### Search over biaxial strain in the plane normal to [001] for a target pressure of InN (wurtzite)

The aim is to find the biaxial strain in the plane normal to [001] at which InN (wurtzite) has a pressure of 1.5 GPa to within 0.2 GPa. Each run is a PBEsol calculation in the unnamed plane-wave code. Calculations are available only at -4.37, -2.49, -1.72, -1.12, -0.79 and +3.68 %.

We start at -1.12 % and obtain 1.9 GPa.

The current value is too high. It is known that stretching a crystal lowers the pressure in it. Accordingly, +3.68 % comes next and yields -5.4 GPa.

A straight line through the last two results puts the target near -0.86 %. We run the nearest available setting, -0.79 %, and get 1.4 GPa.

With the result this close to 1.5 GPa, within the tolerance, no further runs are needed. The search took three runs.